Searching among crystals that contain tin for a chosen band gap

Among 11 crystals that contain tin, I looked for one with a band gap of 1.06 eV within 0.09 eV, calculating the band gap with PBE in PySCF 2.15.1 for one candidate at a time. I took the crystal structures from earlier relaxations performed with LDA.

The candidates and their known mean atomic masses are shown in the table below.

```
candidate                  mean atomic mass (u)
SrCaSn2O6 (Imm2)                           46.1
Si2Ge2SnC (P3m1)                           55.4
TiSnO3 (cubic perovskite)                  42.9
SnO2 (rutile)                              50.2
SiGe7Sn4 (P3m1)                            84.3
MoSn2 (P6_222)                            111.1
SnS2 (I-42d)                               60.9
Ba2ZrSnO6 (Fm-3m)                          58.1
CaCdSn (P-62m)                             90.4
Ba6SnPbO2 (P4/mmm)                        118.2
SiGe2Sn (P3m1)                             73.0
```

Earlier results for crystals that contain tin show that those with a higher mean atomic mass mostly have a smaller band gap. I used this trend to guide the choice of candidates. My first calculation was for SiGe2Sn, giving 0.00 eV. That is too low. Moving to a lower mean atomic mass, I calculated SnO2, whose mean atomic mass is 50.2 u, and found 1.04 eV. This agrees with 1.06 eV within the tolerance, so no further candidates needed to be examined.